Which share of P replaced by As gives BP (wurtzite) a band gap of 0.998 eV, within 0.007 eV, is the question here, and calculations with PBEsol in GPAW 26.7.0 settle it. The crystal structures rest on a relaxation with r2SCAN, carried out before the present calculations. Only the settings 0, 25, 50, 75 and 100 % enter the calculations, so the answer must come from among them.

At 100 %, the first calculation yields 1.140 eV. With the first run at the edge of the range and its value too high, every remaining candidate lies on one side. The search turns to 50 % and obtains 1.072 eV. A further step in the same direction, to 25 %, follows and gives 1.035 eV. The linear estimate from the last two runs points to about 0 %. We run the nearest available setting, 0 %, and obtain 1.002 eV. With this result inside the tolerance, the search concludes.